Picking from crystals that contain titanium the crystal closest to a target density of states near the Fermi level

We look among 10 crystals that contain titanium for one whose density of states near the Fermi level is 0.57 states/eV per atom, to within 0.02 states/eV per atom. Each candidate is calculated separately with PBEsol in VASP. Known mean nearest-neighbour distances of the candidates, from earlier calculations:

```
candidate           mean nearest-neighbour distance (Å)
TiAl (P-3m1)                                       2.77
TiAl3N4 (Pm)                                       1.90
TiPt3Si4 (Pm)                                      2.45
Sr2TiBiO6 (P4/mmm)                                 2.16
ScTi2N3 (Immm)                                     2.12
TiNbC2 (P4/mmm)                                    2.19
Ti2AlCu (Cmmm)                                     2.66
TiTaSn2O6 (Pmm2)                                   2.03
LaYTi2O6 (Fm-3m)                                   2.10
TiNiPd2Ge2 (P-6m2)                                 2.54
```

The choice is guided by earlier results for crystals that contain titanium, in which a larger mean nearest-neighbour distance mostly meant a higher density of states near the Fermi level. We start with ScTi2N3, which gives 0.34 states/eV per atom. The result is below the target, so we move to a larger mean nearest-neighbour distance. TiPt3Si4 has 2.45 Å and gives 0.57 states/eV per atom. So this is the crystal we were looking for.